Adjustment of thickness of a film with (11-20) faces to set the surface energy of ZnSiN2 (P3m1)

Calculations with optB88-vdW in CP2K were used to find the thickness of a film with (11-20) faces giving ZnSiN2 (P3m1) a surface energy of 1.500 J/m², within 0.020 J/m². No runs were possible between or beyond the listed settings, which were 4.6, 6.1, 7.6 and 9.1 Å.

The run at 9.1 Å came first and gave 1.155 J/m². With the first run already at the end of the available settings and its result too low, only one side was left to search. The run at 6.1 Å followed and gave 1.231 J/m². The direction was right but the step too short. The next run, at 4.6 Å, gave 1.497 J/m². This was within the tolerance, and the search ended after three runs.